**Tuning the lattice parameter c of AlInO3 (R32) by share of Al replaced by Ga**

At which share of Al replaced by Ga does the lattice parameter c of AlInO3 (R32) come to 14.133 Å, within 0.020 Å? We answer this with PBE calculations in VASP 6.6.1. Calculations are available only at 0, 25, 50, 75 and 100 %.

The calculation at 25 %, the starting point, gives 13.855 Å.

The result lies below the target. To establish the direction, a second run at 50 % is needed, and it gives 13.939 Å.

Since the last step approached the target without reaching it, we go further, to 75 %, and obtain 14.036 Å.

A straight line through the two most recent points meets the target near 100 %. The run at 100 %, the nearest possible setting, yields 14.122 Å.

The result meets the target of 14.133 Å within the tolerance, ending the search after four runs.